### Which of the crystals of space group F-43m has the wanted net spin moment per atom?

Using GPAW with PBEsol, candidates from 12 crystals of space group F-43m are calculated one by one until the net spin moment per atom matches 0.898 μB within 0.040 μB. Before starting, look at the mean nearest-neighbour distance of the candidates, which earlier calculations provide:

```
candidate   mean nearest-neighbour distance (Å)
BaNbCrPbO6                                2.148
MnInNiPd                                  2.664
CaScFe4                                   2.609
SrNbCrPbO6                                2.123
GaMo4S8                                   2.322
TiCuPbH6                                  1.846
Mn2NiSi                                   2.426
Mn2CuPt                                   2.580
MnNiRhSn                                  2.647
CoNiCuSn                                  2.553
Cr4AlCuSe8                                2.422
CaNbCrPbO6                                2.108
```

Earlier results for crystals of space group F-43m show that those with a larger mean nearest-neighbour distance mostly have a larger net spin moment per atom, and this guides the choice.

1. The first candidate is BaNbCrPbO6, with a net spin moment per atom of 0.300 μB.
2. The result is too low, so the search moves to a larger mean nearest-neighbour distance. For Mn2NiSi, with 2.426 Å, the value is 0.867 μB.

Since the result lies within the tolerance, the search is over and this crystal is the one sought.